The task is to find the biaxial strain in the (001) plane at which MnFe2Co8Ni (Cmm2) has a mean nearest-neighbour distance of 2.4051 Å. A result within 0.0030 Å counts. We use PBE in VASP 6.6.1. The available settings are -3.6, -2.4, -1.2 and 0 %. No values in between can be computed here.

We start at 0 %. The result is 2.4630 Å. Physics tells us that stretching a crystal usually moves its atoms apart. The value is too high, so we step to −2.4 %. The result is 2.4348 Å.

We are closer, yet not there. Going further, to −3.6 %, we get 2.4057 Å. That is within the tolerance, so the search ends.